The task was to set the strain along [100] under uniaxial stress so that Zn2CdSe2S (Cm) had a volume per atom of 24.204 Å³, within 0.010 Å³. Calculations with PBE in GPAW answered it. The available settings were -1, -0.5, 0, +0.5 and +1 %. No others could be used.

The first run was at 0 %. It gave 24.143 Å³. So far the result was too low. It is known that stretching a crystal usually gives it more volume. That pointed to +0.5 % as the next setting. The run gave 24.198 Å³. The target was 24.204 Å³, and this result fell within the tolerance. The search ended.